This search concerns Nb (bcc) and its Fermi velocity. The target is 5.593 ×10⁵ m/s, with a tolerance of 0.010 ×10⁵ m/s. The setting to vary is the biaxial strain in the (001) plane, and the runs use r2SCAN in GPAW. The available settings are limited to -3, -1.5, 0, +1.5 and +3 %.

A first calculation at 0 % yields 5.849 ×10⁵ m/s. The value so far is too high. The direction of change is not yet known. A run at -1.5 % is made to find it. It gives 5.867 ×10⁵ m/s.

That step led away from the target. The next setting, +1.5 %, lies on the other side. It yields 5.640 ×10⁵ m/s. The change was in the right direction. It was too small. A run further on, at +3 %, gives 5.598 ×10⁵ m/s. This meets the target. At +3 %, the value is 5.598 ×10⁵ m/s.